The aim was to find the biaxial strain in the (0001) plane at which the band gap of Sc2AlInO6 (R3) reached 3.45 eV within 0.02 eV. This was determined from LDA calculations in VASP 6.6.1. The grid of settings comprised 0, +0.5, +1 and +1.5 % only.

At +0.5 %, the initial calculation yielded 3.57 eV. A second run was needed to determine the direction, because the value was too high. At +1.5 % it gave 3.35 eV.

A linear estimate from the last two runs placed the target near +1.05 %, so the next run was made at +1 %, the closest available setting. It gave 3.46 eV. This lay close enough to the target of 3.45 eV, and the search stopped after three runs.